Question: at what share of Ir replaced by Ni is the shear modulus of Ir (fcc) equal to 96 GPa, within 5 GPa? Method: PBE calculations with VASP 6.6.1. The choice is limited to 0, 25, 50, 75 and 100 %, the only settings at which runs can be made.

At 0 %, the first result is 220 GPa.

The first result, taken at an end of the range, was too high. That leaves settings on one side only, so we go on with 25 %, which yields 153 GPa.

A linear estimate from the last two runs points to about 46 %, so we run at 50 %, the closest setting, and get 130 GPa.

We need to go further in the same direction. At 75 %, the result is 107 GPa.

The step helped but was too short. Continuing to 100 % gives 94 GPa.

This meets the target within the tolerance, and the search ends.

An interpolation between the runs puts exactly 96 GPa at about 96.2 %.